The question is which biaxial strain in the (001) plane brings the mean nearest-neighbour distance of SrCa6Cd (P4/mmm) to 3.5790 Å, within 0.0006 Å. Calculations with PBEsol in GPAW answer it. The set of possible settings is limited to -1.6, -0.8, 0, +0.8 and +1.6 %.

At 0 %, the first result is 3.5746 Å.

The value so far is too low. It is known that stretching a crystal usually moves its atoms apart. This points to +1.6 %. The run there gave 3.5790 Å. The value falls inside the tolerance. The search took two runs in all.